At what shear strain between [0001] and [1-100] does the minimum direct gap of SiC (P6_3mc) reach 4.368 eV, to within 0.005 eV? We answer this with HSE06 calculations in the unnamed code. Since calculations could be done at 0, +1.5, +3 and +4.5 % only, the question must be answered among these values.

At 0 %, the starting point, the result is 4.381 eV.
Starting from the end of the range gave a value that was too high. That leaves settings on one side only. With +1.5 % the result is 4.367 eV.
The result is therefore acceptable and no further runs are needed.
For the record, interpolating between the runs gives about +1.39 % as the setting for exactly 4.368 eV.